Among 15 crystals that contain tin, which one has a mean nearest-neighbour distance of 2.30 Å, within 0.03 Å? To answer this, we calculate the mean nearest-neighbour distance with SCAN in VASP, one candidate after another.

We already know the mean atomic mass of all candidates. It is listed below.

| candidate | structure | mean atomic mass (u) |
|---|---|---|
| Si6GeSn5 | Cm | 69.6 |
| SnSiO4 | Pmn2_1 | 35.1 |
| TiGeSn2Se4S4 | C2 | 66.8 |
| SnSe2 | rutile | 92.2 |
| Si2Ge3SnPbC | Pm | 76.5 |
| Ge2Sn5C3 | P3m1 | 77.5 |
| SiSn7 | P3m1 | 107.4 |
| SiGeSn | P3m1 | 73.1 |
| Sn3N4 | P6_3/m | 58.9 |
| NiCuPdSn | F-43m | 86.8 |
| MgCu2SnTe4 | I-4 | 97.6 |
| SnS2 | Fd-3m | 60.9 |
| SiSn | Pmma | 73.4 |
| RhSn | NiAs type | 110.8 |
| Nb3Sn | Pm-3n | 99.4 |

Earlier results for crystals that contain tin show a pattern. Those with a higher mean atomic mass mostly have a larger mean nearest-neighbour distance. This guides the choice of candidates. The first candidate is Nb3Sn. Its mean nearest-neighbour distance comes out as 2.72 Å. The result lies above the target. We therefore turn to a crystal with a lower mean atomic mass: TiGeSn2Se4S4, at 66.8 u. Its value is 2.32 Å. This meets the target. The value for TiGeSn2Se4S4 is 2.32 Å, close enough to 2.30 Å. The search took two runs.